# HfTa2Nb2N5 (I4mm): the biaxial strain in the (001) plane required for a given volume per atom

The question was at which biaxial strain in the (001) plane the volume per atom of HfTa2Nb2N5 (I4mm) reaches 10.517 Å³, within 0.030 Å³. It was answered by calculations with PBEsol in VASP. No runs can be made at settings other than -1.6, -0.8, 0, +0.8 and +1.6 %.

At 0 %, the first run gave 10.703 Å³. It is known that stretching a crystal usually gives it more volume. With the current value too high, the search was therefore moved to -1.6 %, where 10.439 Å³ was found. A linear estimate from the last two runs puts the target at about -1.13 %, so the nearest setting available, -0.8 %, was used next. It gave 10.569 Å³. The search ended without a suitable setting. The results for -1.6 % and -0.8 %, which are neighbours among the available settings, enclose the target of 10.517 Å³, yet both lie outside the tolerance. -0.8 % comes closest, at 10.569 Å³, and linear interpolation between the two gives about -1.12 % for the target.